**Searching crystals that contain oxygen for a given electronic permittivity**

The goal: among 9 crystals that contain oxygen, find an electronic permittivity of 7.0. Within 0.1 is fine. The electronic permittivity comes from HLE16, run in VASP, candidate by candidate. The structures weren't relaxed with the same method. That was done beforehand with HSE06.

Each candidate has a known band gap from earlier calculations. They are listed below.

```
candidate	structure	band gap (eV)
Li6PIO5	F-43m	6.7
Zn2SiSnO6	R3	3.6
Zn2GeSnO6	R3	3.1
BaSr2CaSb2O	I4mm	1.5
Ca2ScTaO6	Fm-3m	3.3
BaSr3Sb2O	I4mm	1.6
BaPb3O4	I4mm	3.1
BaCa3Sb2O	I4mm	1.4
BaCaScTaO6	F-43m	3.2
```

For crystals that contain oxygen, a larger band gap mostly goes with a lower electronic permittivity. That is what earlier results show. So it guides our choice.

1. The first run is Zn2SiSnO6, and it gives 3.5.
2. Too low. So next we want a smaller band gap. That's BaCa3Sb2O, at 1.4 eV. It gives 7.5.
3. From the last two points, a straight line gives a band gap of roughly 1.7 eV. BaSr3Sb2O is closest among the rest, at 1.6 eV. We get 6.9.

So the answer is BaSr3Sb2O, with 6.9. We needed three runs to get there.